Screening films with (110) faces for a target electron affinity

The question was which of 12 films with (110) faces had an electron affinity of 3.459 eV, within 0.100 eV. The electron affinity was calculated with PBE+D3(BJ) in CP2K, one candidate at a time.

The band gap of each candidate was known from earlier calculations and is listed in the following table.

| candidate | crystal structure | film | band gap (eV) |
|---|---|---|---|
| AlAs(110) | zinc blende | 12.2 Å | 1.1 |
| ZnCdTe2(110) | I-42d | 8.9 Å | 1.7 |
| ZnCdTeSe(110) | – | 9 Å, Se at the surface | 1.3 |
| KF(110) | rock salt | 7.5 Å | 4.6 |
| GaP(110) | – | 10 Å, P at the surface | 1.0 |
| SiC(110) | zinc blende | 10.8 Å, H-capped | 2.0 |
| In2Si2O7(110) | C2/m | 5.1 Å | 1.9 |
| CuI(110) | zinc blende | 8.4 Å | 1.7 |
| CaHF(110) | half-Heusler | 5.7 Å | 4.0 |
| InP(110) | zinc blende | 6.3 Å | 0.7 |
| ZnCdTeS(110) | – | 9 Å, S at the surface | 1.1 |
| RbKIBr(110) | P4/mmm | 3.5 Å | 4.0 |

In choosing among the candidates, use was made of earlier results for films with (110) faces: those with a larger band gap had mostly shown a smaller electron affinity. A first calculation, for CaHF(110), gave an electron affinity of 0.678 eV. Since the result was too low, the search moved to ZnCdTe2(110), a crystal with a smaller band gap of 1.7 eV. Its value was 3.500 eV. It was thus the crystal that had been looked for, with a result matching the target of 3.459 eV.